**Adjusting biaxial strain in the (110) plane to reach a target minimum optical phonon frequency for BaB6 (Pm-3m)**

The aim here is to find the biaxial strain in the (110) plane for which BaB6 (Pm-3m) has a minimum optical phonon frequency of 227 cm⁻¹, to within 4 cm⁻¹. Calculations were carried out with UPET at the PET-OMAD-S+D3(BJ) level. Runs are available at -3.6, -2.4, -1.2 and 0 % and at no other settings.

The first run, at 0 %, gives 241 cm⁻¹. Since the first run was made at an extreme setting and the value obtained was too high, the remaining settings all lie on one side. Of these, -2.4 % is the next, and it gives 219 cm⁻¹. A straight line through the last two runs reaches the target at about -1.5 %. The nearest available setting is -1.2 %, which gives 237 cm⁻¹. No available setting meets the tolerance. The target, 227 cm⁻¹, lies between the results for the neighbouring settings -2.4 % and -1.2 %, of which -2.4 % comes closer, at 219 cm⁻¹. Interpolating linearly between them places the target at approximately -1.9 %.

A full record of the runs, in the order in which they were made, is given below.

```json
[
  {"strain (%)": 0, "min. optical phonon at Γ (cm⁻¹)": 241},
  {"strain (%)": -2.4, "min. optical phonon at Γ (cm⁻¹)": 219},
  {"strain (%)": -1.2, "min. optical phonon at Γ (cm⁻¹)": 237}
]
```